## Target density of BN (P6_3/mmc) and the corresponding strain along [1-100] under uniaxial stress

We require the strain along [1-100] under uniaxial stress that brings the density of BN (P6_3/mmc) to 2.277 g/cm³ (tolerance 0.004 g/cm³). Runs were made with VASP at the rev-vdW-DF2 level. For this study, calculations are possible at -1.5, 0, +1.5 and +3 % and at no other setting.

We began at 0 %, which gives 2.307 g/cm³.

Because stretching a crystal usually lowers its density, a value that is too high points towards +1.5 %. That setting is run next and yields 2.278 g/cm³.

The value falls within tolerance, which concludes the search after two runs.